## Tuning the band gap of AlIn3N4 (Pm) by biaxial strain in the (001) plane

Here we look for the biaxial strain in the (001) plane at which the band gap of AlIn3N4 (Pm) equals 1.104 eV, within 0.010 eV, based on HSE06@PBE calculations in GPAW 26.7.0. The structures used here come from an earlier relaxation with r2SCAN. Runs are available only at the following settings: -3, -1.5, 0, +1.5 and +3 %.

A first run at 0 % yields 1.350 eV. Since the result lies above the target and one run says nothing about the trend, a second run is made at −1.5 %. It yields 1.386 eV. The last step went the wrong way, so the next run is at +1.5 %, on the other side. It gives 1.289 eV.

That moved in the right direction, though not far enough. The next run, at +3 %, gives 1.100 eV. This is close enough to 1.104 eV, so no further runs are needed. To hit 1.104 eV exactly, interpolation between the runs gives a setting of about +2.97 %.